I looked for the biaxial strain in the (100) plane that brings the density of CdGeAs2 (Aem2) to 5.50 g/cm³, within 0.01 g/cm³, using r2SCAN in VASP 6.6.1. We can only run at -0.8, 0, +0.8 and +1.6 %, which means the closest match among those is the best we can report.

First run: 0 %, giving 5.45 g/cm³. The current value is too low, and stretching a crystal usually lowers its density. That makes -0.8 % the sensible next step. It gave 5.50 g/cm³. Good enough, as it's inside the tolerance, and the search ends there.